We look for a crystal with a band gap of 0.66 eV, give or take 0.10 eV, among 14 crystals that contain indium. Each candidate is calculated in turn with r2SCAN in the unnamed plane-wave code. From earlier calculations, the mean nearest-neighbour distance of each candidate is already known. The values are listed below.

```
candidate     structure  mean nearest-neighbour distance (Å)
GaInAsP          Pmc2_1                                2.435
Sc2AlInO6         P-6m2                                1.998
Nb8In            I4/mmm                                2.838
GaIn4As2P3         Imm2                                2.536
Sc3Ga2InN6           Cm                                2.182
In2Tl2IBr2Cl       P4mm                                3.272
InNiAu2          P4/mmm                                2.851
Sc2GaIn2N5           Cm                                2.209
Mg3In2O5F2       I4/mmm                                2.057
InAlN2           P4/mmm                                2.205
HfInCu2         Heusler                                2.749
Ga4In3As7           R3m                                2.492
La2AlInO6           R-3                                2.035
Sc4InN5            C2/m                                2.225
```

In crystals that contain indium, as earlier results show, the band gap mostly decreases as the mean nearest-neighbour distance becomes larger. This served as our guide in the search.

1. The search begins with HfInCu2. Its band gap is 0.00 eV.
2. Too low, so we move to a smaller mean nearest-neighbour distance. The candidate GaIn4As2P3 has 2.536 Å and gives 0.64 eV.

This is the crystal we were looking for, so the search ends here.